Selecting from crystals that contain nitrogen by their densities

The search concerns 13 crystals that contain nitrogen, and the goal is a density of 5.8 g/cm³, within 0.1 g/cm³. With PET-OMat-S+D3(BJ) in UPET 0.3.1, the candidates are calculated one at a time.

The following table gives the mean atomic mass, known already, for all candidates.

| candidate | structure | mean atomic mass (u) |
|---|---|---|
| Y2ScInN4 | Cmme | 49.2 |
| YAlN2 | P4/mmm | 36.0 |
| YScGaN3 | Imm2 | 40.9 |
| MgBe2N2 | P-3m1 | 14.1 |
| Sc2GaN3 | P-3m1 | 33.6 |
| TiSi5N8 | I-4 | 21.5 |
| YSc2N3 | C2/m | 36.8 |
| Ga2InN3 | Cm | 49.4 |
| Sc2InN3 | Immm | 41.1 |
| Lu2In3N5 | Immm | 76.4 |
| GaIn2N3 | P3m1 | 56.9 |
| Al2GaN3 | P-3m1 | 27.6 |
| ZnCdNCl | P3m1 | 56.8 |

Previous results for crystals that contain nitrogen indicate that a higher mean atomic mass mostly comes with a higher density. Candidates are chosen with this in mind.

The search starts with Sc2GaN3. Its density is 5.2 g/cm³. Below the target as it is, this result calls for a crystal with a higher mean atomic mass. The choice falls on YScGaN3, with 40.9 u, which gives 5.7 g/cm³. That matches the target of 5.8 g/cm³ within the tolerance, so this is the crystal that was looked for.